Which of the crystals of space group Pmm2 has the wanted density

Of 13 crystals of space group Pmm2, I want the one whose density is 6.27 g/cm³, within 0.20 g/cm³. Calculations with PBEsol in VASP are done for one candidate at a time. Each candidate's mean atomic mass is already available and appears in the table below.

```
candidate   mean atomic mass (u)
Ca3BiP                        72
GaAg6Sb                      105
In4SbAsN2                     85
ZrHfGe2O6                     51
BaCaCd2Si2                    76
Na2ZnGeO4                     31
Ti3Ir2W3                     135
MgZn5Te6                      93
ZrHf2NbSi4                    82
ZnCd3O4                       58
CuAg5Bi2                     128
Zn4TeSe3                      78
Co2NiRh                       70
```

The choice is guided by earlier results for crystals of space group Pmm2. In these, crystals with a higher mean atomic mass mostly also have a higher density. First candidate: Ca3BiP, with a density of 3.57 g/cm³. The value falls short, so I move to GaAg6Sb, where the mean atomic mass is higher (105 u). It gives 9.93 g/cm³. The last two results, on a straight line, call for a mean atomic mass near 86 u. In4SbAsN2 comes closest with 85 u and gives 6.37 g/cm³. This is the crystal that was looked for, so the search ends here.